## Identifying a crystal with a specified work function among films with (10-11) faces that contain oxygen

The question is which of 12 films with (10-11) faces that contain oxygen has a work function within 0.08 eV of 5.18 eV. PBEsol calculations in the unnamed code are done for one candidate at a time. Earlier calculations provide the mean nearest-neighbour distance for all candidates, as listed below.

```json
[
  {"candidate": "TiFeO3(10-11)", "crystal structure": "R-3", "film": "8.3 Å", "mean nearest-neighbour distance (Å)": 1.86},
  {"candidate": "Zr13Ti2O10(10-11)", "crystal structure": "–", "film": "12 Å, Ti at the surface", "mean nearest-neighbour distance (Å)": 2.16},
  {"candidate": "Mn2ZnO6(10-11)", "crystal structure": "P-31m", "film": "11.9 Å", "mean nearest-neighbour distance (Å)": 1.79},
  {"candidate": "ZrO(10-11)", "crystal structure": "P-62m", "film": "5.2 Å", "mean nearest-neighbour distance (Å)": 2.09},
  {"candidate": "Ti9N2O7(10-11)", "crystal structure": "–", "film": "7 Å, N at the surface", "mean nearest-neighbour distance (Å)": 1.94},
  {"candidate": "Ti6NO(10-11)", "crystal structure": "P-31c", "film": "8.0 Å", "mean nearest-neighbour distance (Å)": 2.02},
  {"candidate": "Mo2O3(10-11)", "crystal structure": "–", "film": "10 Å, O at the surface", "mean nearest-neighbour distance (Å)": 1.99},
  {"candidate": "Gd2SeO2(10-11)", "crystal structure": "P-3m1", "film": "6.0 Å", "mean nearest-neighbour distance (Å)": 2.26},
  {"candidate": "Fe2O3(10-11)", "crystal structure": "R-3c", "film": "5.8 Å", "mean nearest-neighbour distance (Å)": 1.80},
  {"candidate": "Ti9Se2O7(10-11)", "crystal structure": "–", "film": "7 Å, Se at the surface", "mean nearest-neighbour distance (Å)": 2.02},
  {"candidate": "Ti9S2O7(10-11)", "crystal structure": "–", "film": "7 Å, S at the surface", "mean nearest-neighbour distance (Å)": 2.01},
  {"candidate": "Zr13Sn2O10(10-11)", "crystal structure": "–", "film": "12 Å, Sn at the surface", "mean nearest-neighbour distance (Å)": 2.18}
]
```

Among films with (10-11) faces that contain oxygen, a larger mean nearest-neighbour distance has mostly gone together with a smaller work function in earlier results, and the choice was made accordingly.

The first candidate is Mn2ZnO6(10-11), with a work function of 6.41 eV. The value is above the target, and Ti9N2O7(10-11), with a larger mean nearest-neighbour distance of 1.94 Å, is tried next. It gives 3.78 eV. A straight line through the last two results puts the target at a mean nearest-neighbour distance of about 1.86 Å. Of the crystals left, TiFeO3(10-11) comes nearest, at 1.86 Å, and gives 4.46 eV. The value is below the target, and Fe2O3(10-11), with a smaller mean nearest-neighbour distance of 1.80 Å, is tried next. It gives 5.20 eV. The search ends here, as this crystal fits the target. In total, four runs were made.